The density of crystals of space group P6_3/mmc and a search for a target value

The question here is which of 14 crystals of space group P6_3/mmc has a density of 6.0 g/cm³, within 0.3 g/cm³. The density is calculated one candidate at a time with PBEsol in VASP 6.6.1. The table below lists the known mean atomic mass for each of the candidates.

```
candidate,mean atomic mass (u)
LaZnRu2,101.6
TaB2,67.5
MnBeN2,23.0
ScTlS2,78.4
PbTiO3,60.6
Nb4AlN3,55.1
NbIr3,167.4
MoAs,85.4
LaGaAu,135.2
CaAuAs,104.0
WMo2N3,69.6
NaBC,15.3
RbNiCl3,50.1
Ti2Ga,55.2
```

For crystals of space group P6_3/mmc, previous calculations suggest that a higher mean atomic mass usually goes together with a higher density. The search made use of this trend.

The first calculation is for RbNiCl3 and gives 3.5 g/cm³.

The value is too low. The next choice is therefore ScTlS2, which has a higher mean atomic mass of 78.4 u, and its result is 5.9 g/cm³.

Since this lies within the tolerance, this crystal is the one being searched for.